The task is to find the biaxial strain in the (001) plane at which SrHfO3 (I4/mcm) has a volume per atom of 13.458 Å³, to within 0.020 Å³. Calculations with PBEsol, performed in SIESTA, provide the answer. Each run must use one of the following settings: -2.25, -1.5, -0.75 and 0 %.

The first run, at -0.75 %, gives 13.299 Å³.
Because the current value is too low and stretching a crystal usually gives it more volume, the setting is moved accordingly. The run at 0 % gives 13.447 Å³.
Since this is within the tolerance, the search is complete.